### Finding the biaxial strain in the (10-10) plane at which Mo6SnS8 (R-3) reaches a target mean nearest-neighbour distance

The mean nearest-neighbour distance of Mo6SnS8 (R-3) depends on the biaxial strain in the (10-10) plane. Using SevenNet-0 in SevenNet 0.13.0, we search for the setting that brings it to 2.448 Å, within 0.001 Å. Only the settings -0.8, 0, +0.8 and +1.6 % can be used in the calculations.

The run at +1.6 % serves as a starting point and gives 2.456 Å.

The value obtained so far is too high. Since stretching a crystal usually moves its atoms apart, the next run uses +0.8 %, which gives 2.451 Å.

The last two runs suggest, by a linear estimate, a setting of about +0.32 %. The closest one available is 0 %, and it yields 2.446 Å.

Although the target of 2.448 Å lies between the results for 0 % and +0.8 %, which are adjacent among the available settings, neither is close enough. Setting 0 % comes closest, with 2.446 Å. Interpolating linearly, the target would be reached at about +0.32 %.

The table below lists all runs described above, in the order in which they were carried out.

```
strain (%)  mean nearest-neighbour distance (Å)
1.6                                       2.456
0.8                                       2.451
0                                         2.446
```